### Matching a required density within crystals that contain gold

This memo covers a search through 12 crystals that contain gold for a density of 18.9 g/cm³, with a tolerance of 0.5 g/cm³. I run PBEsol calculations in VASP 6.6.1 on one candidate at a time.

For each candidate I already have the mean atomic mass:

| candidate | structure | mean atomic mass (u) |
|---|---|---|
| CdAuPdPt | P2/m | 152.72 |
| Ag2Au3Pt5 | P1 | 178.21 |
| AgAuPd2Ge2 | P3m1 | 110.49 |
| In5Ag4Au3 | Cm | 133.04 |
| KAu3IN | P3m1 | 128.49 |
| AuPt | P4/mmm | 196.03 |
| NiAuB | Pmn2_1 | 88.82 |
| Zn4Ag2AuPt | Pmmm | 108.66 |
| Cs2AgAuCl6 | Fm-3m | 78.34 |
| Zn3Au | P-6m2 | 98.28 |
| Al2CuAu | P2_1/m | 78.62 |
| Na2AlAuCl6 | P4/mmm | 48.26 |

My choice follows a trend from earlier results for crystals that contain gold: a higher mean atomic mass mostly means a higher density. The first calculation, for AgAuPd2Ge2, gives a density of 11.5 g/cm³. That is too low, so the next candidate should have a higher mean atomic mass. I chose Ag2Au3Pt5, whose mean atomic mass is 178.21 u. It gives 18.7 g/cm³. That matches the target of 18.9 g/cm³, and the search ends after two runs.